A search among crystals that contain selenium for a chosen band gap

Among 13 crystals that contain selenium, one was sought whose band gap came to 0.633 eV, to within 0.040 eV. The candidates were calculated one by one with r2SCAN, using VASP 6.6.1. Previous calculations supplied the formation energy of all candidates, which are set out in the following table.

```
candidate    structure  formation energy (eV/atom)
HgPb2Se3          Immm                     -0.4650
LiIn5Se8         F-43m                     -0.7847
Cd7Te3Se3S          Cm                     -0.5241
Cd12TeSe2S9       P31m                     -0.7543
Pb4SeS3           C2/m                     -0.6739
Hg5Te4Se           I-4                     -0.2010
CdPbSe2          P-4m2                     -0.5557
Mg3ZnSe2S2          Pm                     -1.3832
SnPb4Se3S2        R-3m                     -0.6207
Mg3ZnTeSe3        Imma                     -1.0749
Ge2Sb2Te4Se         Cm                     -0.0585
CdPb3Se2S2      I4/mmm                     -0.6397
Ag2HgSiSe3O         Cm                     -0.5416
```

In choosing among the candidates, use was made of earlier results for crystals that contain selenium: those with a higher formation energy had mostly shown a smaller band gap. A first calculation, for Hg5Te4Se, gave a band gap of 0.000 eV. The result fell short of the target, and a candidate with a lower formation energy was chosen, HgPb2Se3 at -0.4650 eV/atom. This gave 0.000 eV. Since the result was too low, the search moved to Cd12TeSe2S9, a crystal with a lower formation energy of -0.7543 eV/atom. Its value was 0.942 eV. A straight line through the two most recent results met the target at a formation energy of about -0.6594 eV/atom. Since Pb4SeS3 came nearest with -0.6739 eV/atom, it was taken next and gave 0.696 eV. By a linear estimate through the last two results, the target lay at a formation energy of about -0.6533 eV/atom. Of those not yet calculated, CdPb3Se2S2, at -0.6397 eV/atom, came closest. It gave 0.332 eV. At this stage the search was ended, having found no crystal that met the requirement. The guiding rule, applied to the results so far, called for a formation energy between -0.6739 eV/atom and -0.6397 eV/atom. The untried candidates were examined and none lay within those bounds. Pb4SeS3 had given the nearest result, with 0.696 eV.